**Which of the crystals that contain gallium has the wanted minimum direct gap**

This search runs through 10 crystals that contain gallium, one calculation at a time, until one has a minimum direct gap of 4.9 eV, within 0.1 eV. All calculations use G0W0@r2SCAN in VASP 6.6.1. The crystal structures used here had been relaxed beforehand with a different method, r2SCAN. The following table shows the mean atomic mass of each candidate, a property available before the search begins.

| candidate | structure | mean atomic mass (u) |
|---|---|---|
| NbGaPt | half-Heusler | 119.24 |
| Ga2O3 | C2/m | 37.49 |
| Al3Ga2As4P | Imm2 | 55.11 |
| Ga7As3P4 | R3m | 59.77 |
| GaSnBO4 | Pnma | 37.61 |
| AlGa2As3 | I-4m2 | 65.20 |
| LiGaS2 | I-42d | 35.20 |
| Sc2GaIn2N5 | R3m | 45.93 |
| Al2Ga3As5 | Imm2 | 63.77 |
| AlGaAg2S4 | I-42m | 55.09 |

Earlier results for crystals that contain gallium show that those with a higher mean atomic mass mostly have a smaller minimum direct gap. This trend guides the choice among the candidates. First in line is GaSnBO4, with a result of 4.6 eV. Too low, so we move to a lower mean atomic mass. The choice is LiGaS2, whose mean atomic mass is 35.20 u, and its result is 4.9 eV. The value now falls within the accepted range around the target, so this is the crystal the search was after.